Looking through crystals that contain palladium for a given Fermi velocity

I used AM05 in SIESTA to find which of 12 crystals that contain palladium reaches a Fermi velocity of 2.6 ×10⁵ m/s. The tolerance was 0.3 ×10⁵ m/s, and each run covered one candidate. The crystal structures had been relaxed beforehand with r2SCAN, a different method from the one used here. Below is the mean atomic mass of each candidate, known before the search.

```json
[
  {"candidate": "FePdO2 (R-3m)", "mean atomic mass (u)": 49},
  {"candidate": "TiPd (P4/nmm)", "mean atomic mass (u)": 77},
  {"candidate": "CuPdO2 (R-3m)", "mean atomic mass (u)": 50},
  {"candidate": "NiPd2Sn (Heusler)", "mean atomic mass (u)": 98},
  {"candidate": "Ti2Pd (I4/mmm)", "mean atomic mass (u)": 67},
  {"candidate": "LiPd2Sn (Heusler)", "mean atomic mass (u)": 85},
  {"candidate": "AgPd2Sn (Heusler)", "mean atomic mass (u)": 110},
  {"candidate": "ZnPdO2 (R-3m)", "mean atomic mass (u)": 51},
  {"candidate": "MnPdO2 (R-3m)", "mean atomic mass (u)": 48},
  {"candidate": "MnPd2Sn (Heusler)", "mean atomic mass (u)": 97},
  {"candidate": "CoPdO2 (R-3m)", "mean atomic mass (u)": 49},
  {"candidate": "AuPd2Sn (Heusler)", "mean atomic mass (u)": 132}
]
```

Among crystals that contain palladium, a higher mean atomic mass mostly goes with a higher Fermi velocity. That is what earlier results show. It guided my choice here.

AgPd2Sn came first. Its Fermi velocity is 9.3 ×10⁵ m/s. The value is too high. Next came MnPdO2, with a lower mean atomic mass of 48 u. That gives 2.5 ×10⁵ m/s. This is the one. The search among the crystals stops here.